**Matching the minimum direct gap to a target across crystals that contain germanium**

Which of 8 crystals that contain germanium has a minimum direct gap of 0.336 eV, within 0.030 eV? The minimum direct gap is calculated with LDA in GPAW with local orbitals, one candidate at a time. All crystal structures had been relaxed with rev-vdW-DF2 before these calculations. The mean atomic mass of each candidate is already known:

```
candidate         mean atomic mass (u)
GeSnTeSe (R3m)                   99.48
Zn2GeTe3 (P3m1)                  97.70
InGe2BiS5 (P3m1)                 69.93
AlGe2BiS5 (P3m1)                 60.17
GaGe2BiS5 (P3m1)                 64.92
GeBiSb3S7 (P3m1)                 72.61
Ge4TeSeS2 (Pm)                   70.15
GeF2 (fluorite)                  36.88
```

The mean atomic mass serves as a guide here, since earlier results for crystals that contain germanium show that a higher mean atomic mass mostly comes with a smaller minimum direct gap. The first candidate is Zn2GeTe3, with a minimum direct gap of 0.993 eV. The result is above the target. We move to a higher mean atomic mass and take GeSnTeSe (99.48 u), which gives 0.361 eV. This is the crystal that was looked for. Total: two runs.